Target volume per atom of Ti2SiGe3 (C222) by varying the biaxial strain in the (001) plane

At which biaxial strain in the (001) plane does the volume per atom of Ti2SiGe3 (C222) reach 14.55 Å³, within 0.05 Å³? Calculations with PBEsol in Quantum ESPRESSO 7.5 answer this. The calculations are limited to -2, -1, 0, +1 and +2 %.

The first run, at +1 %, gives 15.30 Å³. The current value is too high. Stretching a crystal usually gives it more volume, so −1 % is the next choice, and it gives 14.81 Å³.

A straight line through the last two runs reaches the target near −2.1 %. The nearest available setting, −2 %, gives 14.56 Å³. The result is within tolerance, which ends the search after three runs.